Search over biaxial strain in the (001) plane for a specified volume per atom of AgMo (Cmmm)

Using LDA in VASP, runs on AgMo (Cmmm) are made at several values of biaxial strain in the (001) plane until the volume per atom comes to 15.46 Å³, within 0.02 Å³. Calculations could be carried out only at the following settings: -1.6, -0.8, 0, +0.8 and +1.6 %.

A first calculation was made at 0 %. It gave 15.35 Å³. It is known that stretching a crystal usually gives it more volume. As the present value is too low, the search moved to +0.8 %, which gave 15.46 Å³. The result agrees with the target of 15.46 Å³ within the tolerance, so no further runs are needed. The search took two runs.